At which biaxial strain in the (001) plane does the band gap of Li2AlGaO4 (C2/m) reach 4.384 eV, to within 0.009 eV? Calculations with PBE in VASP 6.6.1 are used to find out. The choice of settings is limited to -1, 0, +1 and +2 %, and no further values can be calculated.

At −1 %, the starting point, the result is 4.569 eV. With the first setting already at the limit of the range and its result too high, every remaining candidate lies on one side. Next in line is +1 %, with a result of 4.450 eV.

The last two points, joined by a straight line, reach the target at about +2.1 %. The closest available setting, +2 %, gives 4.387 eV. The result falls within the tolerance, so no further runs are needed. In all, three runs were made.